Using PBEsol in GPAW, we searched for the pressure that brings the change in volume per atom of Si5Ge3 (P-43m) to -0.547 %, with a tolerance of 0.080 %. The set of settings we were able to run comprises 0.5, 1, 1.5 and 2 GPa and nothing else.

The search opened with a run at 1.5 GPa, which gave -1.686 %. The result lay too low. To learn which way to move, we ran a second calculation at 0.5 GPa, giving -0.579 %. Since this is within the tolerance, the search was complete.